This section determines, by calculation with PBEsol in GPAW, the biaxial strain in the (111) plane that gives MnNiRhSn (F-43m) a density of 9.64 g/cm³ to within 0.02 g/cm³. At settings other than 0, +1, +2 and +3 %, no runs could be done.

The calculation at 0 % serves as a starting point and gives 9.75 g/cm³. The current result is too high, and stretching a crystal usually lowers its density. This fixes the side on which the next setting is chosen. At +2 % the calculation gives 9.50 g/cm³. A straight line fitted through the two latest points meets the target near +0.9 %. The closest setting available, +1 %, yields 9.63 g/cm³. The result therefore agrees with the target of 9.64 g/cm³ within the tolerance, and no further run is needed.